**Screening of films with (11-20) faces by surface energy**

Among 13 films with (11-20) faces, a crystal with a surface energy within 0.10 J/m² of 2.75 J/m² is sought. Each candidate is calculated in turn with PBEsol, using VASP 6.6.1. Values of the mean nearest-neighbour distance for all candidates were available from earlier calculations and are collected below.

```
candidate	crystal structure	film	mean nearest-neighbour distance (Å)
Cs2TiPCl(11-20)	P-6m2	6.4 Å	2.9535
GaAlSb2(11-20)	R3m	13.0 Å	2.6475
HfTaN2(11-20)	P-6m2	6.0 Å	2.0835
LiCoO2(11-20)	R-3m	5.6 Å	1.8686
In3Au2Sn(11-20)	R3m	4.6 Å	2.8142
CoNiMoSi3(11-20)	R3m	7.5 Å	2.2919
AuPd(11-20)	R-3m	8.5 Å	2.7385
Ag(11-20)	R-3m	5.7 Å	2.7595
Pb3SeS2(11-20)	P-3m1	4.2 Å	2.7144
TaNbC2(11-20)	P-6m2	9.1 Å	2.1529
ZrVC2(11-20)	R-3m	4.7 Å	2.0659
Al4InP5(11-20)	R3m	5.9 Å	2.3595
SnPbTe2(11-20)	R-3m	6.8 Å	3.0764
```

Since earlier results for films with (11-20) faces mostly pair a larger mean nearest-neighbour distance with a lower surface energy, the candidates are chosen accordingly.

Starting with Cs2TiPCl(11-20), the result is 0.16 J/m².

This is too low, so a crystal with a smaller mean nearest-neighbour distance is next: HfTaN2(11-20), with a mean nearest-neighbour distance of 2.0835 Å. It gives 2.68 J/m².

The crystal matches the target value 2.75 J/m² within the tolerance, which ends the search.